Task: find the biaxial strain in the (0001) plane that brings the band gap of K2TaNbO6 (R3m) to 2.48 eV. The result may deviate by 0.02 eV. We compute with PW91 in SIESTA 5.4.2. We can run the calculation at 0, +1.5, +3 and +4.5 %, and at no other setting.

First run: at 0 %, the value is 2.11 eV.

An extreme setting was tried first. The value there is too low. Only one direction is left open. Setting +1.5 % is run next. It yields 2.25 eV.

The linear estimate from the last two runs is about +4.0 %. We run the nearest setting, +4.5 %. The result is 2.48 eV.

The target of 2.48 eV is met within the tolerance. The search stops here.